This section describes a search among 12 crystals with the zinc-blende structure for a transverse speed of sound of 3.1 km/s, with a tolerance of 0.1 km/s. Calculations are performed with LAK in VASP, one candidate at a time.

Values of volume per atom from earlier calculations are given for each candidate in the following table.

```
candidate  volume per atom (Å³)
HgS                      27.635
AlSb                     30.771
InP                      26.688
SiSn                     28.377
CdS                      26.651
GaAs                     23.855
AlP                      20.768
SiGe                     22.152
BP                       11.809
GaP                      20.999
InAs                     29.990
BAs                      14.082
```

Earlier results for crystals with the zinc-blende structure show that those with a larger volume per atom mostly have a lower transverse speed of sound. This is used to guide the choice of candidates.

1. The calculation of InP is carried out first and gives 2.8 km/s.
2. The last result falls short of the target. A candidate with a smaller volume per atom is therefore calculated: CdS (26.651 Å³), which yields 1.8 km/s.
3. The result for CdS moved away from the target, contrary to the rule of thumb, which shows that the volume per atom is not the only factor. The search is continued. A smaller volume per atom is sought in the next candidate because the last result lies below the target. This leads to SiGe, with 22.152 Å³, which gives 4.2 km/s.
4. Drawing a straight line through the last two points, the target should sit near a volume per atom of 24.214 Å³. GaAs is nearest among those left, with 23.855 Å³, and comes out at 3.1 km/s.

The target is thereby met within the tolerance, and this crystal is taken as the one looked for.